### Finding the pressure that gives Zn3SeS2 (P3m1) the right minimum direct gap

The question is which pressure gives Zn3SeS2 (P3m1) a minimum direct gap of 1.760 eV, within a tolerance of 0.010 eV. Each step is a calculation with PBE, carried out in FLEUR. All values refer to crystal structures that were relaxed beforehand with PBEsol. Because runs can only be performed at 0, 1.5, 3 and 6 GPa, the question comes down to choosing among these settings.

To begin with, a run at 0 GPa gives 1.621 eV.

Since the opening run was already at an extreme setting and fell short, the search could only move in one direction from there. It turned next to 3 GPa, which yields 1.767 eV.

The result sits close enough to the target to count as a hit, and the search finishes after two runs.